## Locating a wanted density among crystals of space group I4/m

Calculations with PBE in the unnamed plane-wave code search 9 crystals of space group I4/m for a density of 6.485 g/cm³, within 0.400 g/cm³, one candidate at a time. The following table gives the known mean atomic mass of all candidates.

| candidate | mean atomic mass (u) |
|---|---|
| TiO2 | 27 |
| Hf4Si | 148 |
| Ta4In | 168 |
| CuSn4 | 108 |
| NiCu4 | 63 |
| Y5F | 77 |
| IrRu4 | 119 |
| Hf5H2 | 128 |
| W5C | 155 |

For crystals of space group I4/m, earlier results link a higher mean atomic mass to a higher density in most cases, and the search relies on this link.

First in line is Hf5H2, with a calculated density of 12.473 g/cm³. To bring the result down, the next candidate is NiCu4, whose mean atomic mass of 63 u is lower. It gives 8.895 g/cm³. Too high, so we pick a crystal with a lower mean atomic mass. The choice is TiO2, at 27 u, which gives 3.631 g/cm³. The search finds no crystal that meets the target. Its rule and the data collected so far limit the mean atomic mass of the wanted crystal to the range from 27 u to 63 u, but the list of untried candidates contains none in that range. NiCu4 gives the nearest value, 8.895 g/cm³.